We look for a formation energy of -0.33 eV/atom, within 0.07 eV/atom, among 12 crystals of four elements. Each candidate is calculated in turn with PBEsol in Quantum ESPRESSO 7.5. The table below gives the known mean atomic mass of each candidate.

| candidate | mean atomic mass (u) |
|---|---|
| AlCoNiCu (P4mm) | 52 |
| MnNiPd2O4 (P2/m) | 49 |
| Zr2HfTiO8 (R3m) | 45 |
| YGaSbP (Pmm2) | 78 |
| Li2GaPTe (P4/mmm) | 48 |
| YAl4Ga3N8 (Cm) | 32 |
| TaAlNiCu (P4mm) | 83 |
| TiTaNb2N4 (R-3m) | 59 |
| ScZn3InO6 (R3m) | 41 |
| CaReBiSb (I4/mmm) | 139 |
| Al3CoPtIr (P4mm) | 88 |
| Zn4TeSe2S (Pm) | 72 |

The choice is guided by a trend seen earlier for crystals of four elements. Those with a higher mean atomic mass mostly show a higher formation energy.

1. The first candidate is MnNiPd2O4, with a formation energy of -0.98 eV/atom.
2. That is below the target, so the next candidate has a higher mean atomic mass: YGaSbP, at 78 u. It gives -0.37 eV/atom.

This crystal is the one that was looked for, so the search stops here.